Finding the strain along [001] under uniaxial stress that gives NdS (rock salt) the wanted transverse strain

This search concerns NdS (rock salt). We want the strain along [001] under uniaxial stress at which its transverse strain is -0.12 %, within 0.03 %. All runs use SCAN in VASP. You can run the calculation at -2.4, -1.2, +1.2 and +2.4 %, but at no other setting.

We start at +2.4 %. The result is -0.20 %. The value so far is too low. Since a crystal that is stretched in one direction usually shrinks across it, we move to -1.2 %. It gives 1.16 %. Between -1.2 % and +2.4 % the target must be crossed. So the next run is at +1.2 %. This gives -0.12 %. This is within the tolerance, so the search ends.